# Locating a crystal with a set surface energy among films with (10-11) faces

Of 10 films with (10-11) faces, which reaches a surface energy of 1.378 J/m², within 0.060 J/m²? Calculations with EAM in LAMMPS answer this, one candidate at a time.

The table gives the mean nearest-neighbour distance of every candidate from earlier calculations.

```
candidate        crystal structure   film  mean nearest-neighbour distance (Å)
NiCu4(10-11)                  R-3m  6.5 Å                                 2.47
Ag3Au2(10-11)                 R-3m  9.9 Å                                 2.77
AgAu(10-11)                   R-3m  5.0 Å                                 2.73
Co2Ni2Cu(10-11)               R-3m  4.2 Å                                 2.42
Pd4Mo(10-11)                  R-3m  9.5 Å                                 2.67
Ag(10-11)                 P6_3/mmc  6.6 Å                                 2.85
Pd2Pt3(10-11)                 R-3m  9.5 Å                                 2.66
Ag2Au(10-11)             CdI2 type  9.6 Å                                 2.81
MgAl2(10-11)                 P-3m1  5.1 Å                                 2.82
Cu3Pt2(10-11)                 R-3m  6.9 Å                                 2.52
```

Earlier results for films with (10-11) faces show that a larger mean nearest-neighbour distance mostly goes with a lower surface energy. This guides the choice of candidates.

1. The first candidate is Cu3Pt2(10-11), with a surface energy of 2.151 J/m².
2. This is too high, so the next candidate has a larger mean nearest-neighbour distance: AgAu(10-11), with 2.73 Å. It gives 1.034 J/m².
3. Drawing a straight line through the two most recent results points to a mean nearest-neighbour distance of roughly 2.67 Å. Among the candidates left, Pd4Mo(10-11) lies closest, at 2.67 Å, and its calculation returned 1.764 J/m².

The search found no match. By the results and the search rule, the wanted crystal should have a mean nearest-neighbour distance from 2.67 Å to 2.73 Å, and no untried candidate lies in that range. The closest result was 1.034 J/m², for AgAu(10-11).